**Finding, among films with (110) faces that contain arsenic, a crystal that meets a required minimum direct gap**

The task is to find one of 9 films with (110) faces that contain arsenic whose minimum direct gap is 1.450 eV, within 0.030 eV. The minimum direct gap is obtained from calculations with PBEsol in GPAW 26.7.0, made for a single candidate at a time.

Earlier calculations provide the mean nearest-neighbour distance for every candidate, as collected below.

```
candidate      crystal structure                    film  mean nearest-neighbour distance (Å)
AlAs(110)            zinc blende                  12.1 Å                               2.4453
MgGeAs2(110)               I-42d                   4.2 Å                               2.3982
In2AsP(110)                    –   9 Å, P at the surface                               2.5609
YAsO4(110)              I4_1/amd                   7.5 Å                               1.8056
Al2SbAs(110)                   –  8 Å, Sb at the surface                               2.4806
AlGa2As3(110)             Cmc2_1                  11.8 Å                               2.4348
BAs(110)             zinc blende                  16.9 Å                               2.0489
In2SbAs(110)                   –  9 Å, Sb at the surface                               2.6471
ZnSiAs2(110)               I-42d                   7.9 Å                               2.3561
```

Earlier results for films with (110) faces that contain arsenic show that those with a larger mean nearest-neighbour distance mostly have a smaller minimum direct gap. This guides the choice among the candidates.

For the first candidate, In2AsP(110), the minimum direct gap is found to be 0.888 eV. To raise the result, a crystal with a smaller mean nearest-neighbour distance is chosen, namely MgGeAs2(110) at 2.3982 Å, and it yields 1.159 eV. The value is below the target, and the next candidate is therefore BAs(110), whose mean nearest-neighbour distance of 2.0489 Å is smaller. Its result is 1.449 eV. The value lies within the tolerance, so this is the crystal the search was meant to find.